This memo records a search for the strain along [0001] under uniaxial stress at which ZrHfN2 (P-6m2) has a density of 10.30 g/cm³, within 0.01 g/cm³, using vdW-DF-C09 in SIESTA 5.4.2. The set of permitted settings is 0, +1.2, +2.4 and +3.6 %. Runs outside this set are not possible.

At 0 %, the first result is 10.53 g/cm³. The current value is too high. Since stretching a crystal usually lowers its density, the next run uses +2.4 %. It gives 10.38 g/cm³.

From a straight line through the two latest results, the target falls at roughly +3.7 %. The closest available setting is +3.6 %. It yields 10.30 g/cm³. This satisfies the tolerance, so no further runs are needed. Total: three runs.